# Among crystals of space group Cmme, a crystal with the right Young's modulus

Calculations with PET-MAD-S 1.6 in UPET, one candidate at a time, are used to find which of 10 crystals of space group Cmme has a Young's modulus of 370 GPa, allowing 10 GPa.

Previous calculations supply the starting point here, namely the volume per atom of each candidate:

```
candidate  volume per atom (Å³)
Cu3AsP                    16.19
WMoSi4                    13.30
Zn3AsP                    18.97
NbMo                      16.89
TiAl4Cu                   15.97
ZrAl4Cu                   17.23
Cd3BiAs                   28.71
Al4CuW                    16.11
SnBi2Se4                  29.28
WSiGe                     14.20
```

Past results for crystals of space group Cmme suggest that a larger volume per atom mostly comes with a lower Young's modulus. The search leans on that tendency when picking candidates.

The calculation begins with Zn3AsP and returns 90 GPa. The value lies below the target. A smaller volume per atom is needed, and WSiGe, with 14.20 Å³, gives 363 GPa. With that, the target of 370 GPa is met within the tolerance, and the search has found its crystal after two runs.